The biaxial strain in the (100) plane at which the minimum direct gap of Mg2SiSnAs4 (I-4) reaches 1.936 eV, within 0.020 eV, was sought by calculations at the GLLB-SC level with GPAW 26.7.0. The calculations were based on structures relaxed in advance with HSE06. The accessible settings are restricted to -2, -1, 0, +1 and +2 %, and no runs are possible at any other value.

The first run, at 0 %, gave 2.177 eV. The first value lies above the target. To establish which way to proceed, a second run was carried out at +2 %. The result was 1.923 eV. The search was concluded at +2 %, where 1.923 eV meets the target of 1.936 eV. Altogether, two runs were needed. The setting at which exactly 1.936 eV would be obtained is estimated by interpolation at about +1.90 %.